**Selection of a crystal by volume per atom from crystals that contain titanium**

Among 8 crystals that contain titanium, a crystal with a volume per atom of 16.9 Å³, within 0.2 Å³, was sought. Candidates were calculated one after another with PET-OMat-S in UPET 0.3.1. For all candidates, the mean atomic mass had been known in advance:

```
candidate     structure  mean atomic mass (u)
Ti2Co         CdI2 type                    52
TiSnPb2O6        P4/mmm                    68
TiPdSi     half-Heusler                    61
Sr2HfTiO6        P4/mmm                    50
TiMoH              Amm2                    48
HfTi3Si4           Pmmm                    54
La6TiVO12         P-62m                    56
Ti2CN              Pmmn                    30
```

In earlier results for crystals that contain titanium, those with a higher mean atomic mass had mostly shown a larger volume per atom. The candidates were selected on this basis. The first candidate was Sr2HfTiO6, with a volume per atom of 13.3 Å³. A result that low called for a higher mean atomic mass. The next candidate, TiPdSi, with a mean atomic mass of 61 u, gave 16.9 Å³. With this result, the crystal that had been sought was found after two runs.